### ZrTi2VSi4 (Pmmm): adjusting pressure to reach a set lattice parameter b

At what pressure does ZrTi2VSi4 (Pmmm) have a lattice parameter b of 4.225 Å, within 0.010 Å? PBEsol runs in GPAW 26.7.0 are used to find out. Runs are possible only at 0, 5, 10 and 20 GPa.

At 10 GPa, the first result is 4.165 Å. The value so far is too low. Since pressure usually shortens the lattice parameters, the next setting is 0 GPa. It gives 4.301 Å. A straight line through the last two runs reaches the target near 5.6 GPa. The nearest available setting is 5 GPa, which gives 4.227 Å. This lies within the tolerance. Done in three runs.